Goal: find the pressure at which the c-axis Drude plasma energy of CaCuO2 (P4/mmm) reaches 0.85 eV, within 0.01 eV. Calculations with PBEsol in the unnamed plane-wave code answer this. Possible settings: 0, 5, 10 and 20 GPa only.

Starting at 0 GPa: 0.61 eV.

Result too low at the extreme setting used first. Only one side is left to try, starting with 5 GPa: 0.67 eV.

Drawing a straight line through the last two results puts the target near 20.0 GPa. Next run at 20 GPa, the nearest available, gives 0.85 eV.

Close enough to 0.85 eV, and the search stops here.

All runs above, in order of execution:

| pressure (GPa) | c-axis Drude plasma energy (eV) |
|---|---|
| 0 | 0.61 |
| 5 | 0.67 |
| 20 | 0.85 |